## Dependence of the density of MoSiC2 (R3m) on biaxial strain in the (10-10) plane

Problem: find the biaxial strain in the (10-10) plane at which the density of MoSiC2 (R3m) reaches 5.513 g/cm³ within 0.020 g/cm³. The density is calculated with PET-MAD-S 1.6 in UPET 0.3.1. The set of permitted settings is restricted to -2.4, -1.2, 0, +1.2 and +2.4 %.

Run 1: at +2.4 %, result 5.175 g/cm³. It is known that stretching a crystal usually lowers its density. With the present value too low, the next run uses +1.2 % and gives 5.259 g/cm³. A straight line through the last two runs reaches the target at about -2.4 %. The nearest available setting is -2.4 %, which gives 5.512 g/cm³. The tolerance is met, and no further runs are needed. The search took three runs.

Every run from the preceding description appears in the table below, in sequence.

\begin{tabular}{lr}
\hline
strain (\%) & density (g/cm³) \\
\hline
2.4 & 5.175 \\
1.2 & 5.259 \\
-2.4 & 5.512 \\
\hline
\end{tabular}